**Finding the biaxial strain in the (001) plane that gives Si5Ge2C3 (Imm2) a wanted density**

Our aim is to tune the biaxial strain in the (001) plane until the density of Si5Ge2C3 (Imm2) equals 3.740 g/cm³ within 0.006 g/cm³, with every step computed using PET-OMat-S in UPET 0.3.1. Runs can be made at 0, +1, +2 and +3 %, but not at values in between or beyond these.

Starting at 0 %, we obtain 3.782 g/cm³. The result up to this point is too high. It is known that stretching a crystal usually lowers its density, so the setting has to be shifted accordingly, and with +1 % the calculation gives 3.740 g/cm³. That is within the tolerance around the target of 3.740 g/cm³, which brings the search to an end.